We sought, among 15 crystals of space group Cm that contain sulfur, a crystal with a Young's modulus of 37 GPa, within 1 GPa. The Young's modulus was calculated for one candidate at a time with SevenNet-l3i5+D3(BJ) in SevenNet 0.13.0.

Earlier calculations provide the mean nearest-neighbour distance for every candidate. These values are collected in the following table.

| candidate | mean nearest-neighbour distance (Å) |
|---|---|
| Ga6SeS5 | 2.352 |
| Zn7HgSe2S6 | 2.361 |
| Mg7HgSe2S6 | 2.457 |
| Mg8TeSeS6 | 2.462 |
| AlGa2In3Se4S2 | 2.487 |
| Mg7ZnTeSeS6 | 2.443 |
| Ga3In3Se4S2 | 2.495 |
| BiSb3Te4S2 | 2.922 |
| WMo2Se3S3 | 2.447 |
| GaIn3Se3S | 2.541 |
| HfSn2Se5S | 2.652 |
| MgCd2HgS4 | 2.491 |
| In6Se5S | 2.660 |
| In4TeSeS2 | 2.592 |
| Zn8TeSeS6 | 2.357 |

Previous results for crystals of space group Cm that contain sulfur show a general tendency for the Young's modulus to be lower when the mean nearest-neighbour distance is larger, and candidates were chosen with this in mind. Starting with In4TeSeS2, the calculated Young's modulus is 29 GPa. Being below the target, this result points to a smaller mean nearest-neighbour distance. Ga3In3Se4S2, with 2.495 Å, was therefore calculated next and gives 32 GPa. This is too low, so a crystal with a smaller mean nearest-neighbour distance was chosen next: Mg7ZnTeSeS6, with a mean nearest-neighbour distance of 2.443 Å. It gives 44 GPa. The last two results, connected by a straight line, point to a mean nearest-neighbour distance of around 2.473 Å. Of those remaining, Mg8TeSeS6 lies nearest at 2.462 Å and yields 44 GPa. As the result exceeds the target, we turned to MgCd2HgS4, whose mean nearest-neighbour distance is larger (2.491 Å). The calculated value is 37 GPa. Its value matches the target of 37 GPa within the tolerance, so this is the crystal being looked for.